### A search among crystals that contain manganese for a given density

The task is to find, among 10 crystals that contain manganese, a crystal with a density of 6.9 g/cm³, within 0.2 g/cm³. Candidates are calculated one at a time with PBE in VASP.

The candidates and their known mean atomic mass are as follows.

```
candidate,structure,mean atomic mass (u)
MgMnO2,C2/m,27.8
ScMn5Sn2C2,I4/mmm,58.1
MnFe3,P-6m2,55.6
Sr2MnCoO5,P4/mmm,41.0
LaMnO3,cubic perovskite,48.4
MnFeCo2Ni4,Pmm2,57.9
MnFe2CoNi8,C2/m,57.9
Li2MnCl4,I4/mmm,30.1
Mn2ZnCdS4,Pm,52.0
MnZnTeSe,P3m1,81.7
```

Among crystals that contain manganese, those with a higher mean atomic mass have mostly had a higher density in earlier results, and the search uses this as a guide.

For MnFe2CoNi8, the first candidate, the density comes out as 8.6 g/cm³.

Since the value exceeds the target, a crystal with a lower mean atomic mass is chosen next. This is LaMnO3, at 48.4 u, which gives 6.8 g/cm³.

This crystal therefore meets the criterion, and the search stops after two runs.